Determination of the biaxial strain in the (001) plane at which Na2FeO3 (Cmc2_1) attains a target minimum direct gap

The aim was to find the biaxial strain in the (001) plane for which the minimum direct gap of Na2FeO3 (Cmc2_1) equals 0.63 eV to within 0.01 eV. To this end, LDA+U calculations were run with SIESTA. Calculations can be performed only at the following settings: -0.5, 0, +0.5 and +1 %.

At 0 %, a value of 0.66 eV was obtained in the first run.
The first value lies above the target. To establish which way to proceed, a second run was carried out at +0.5 %. The result was 0.63 eV.
The target of 0.63 eV is thus met within the tolerance, and the search is ended after two runs.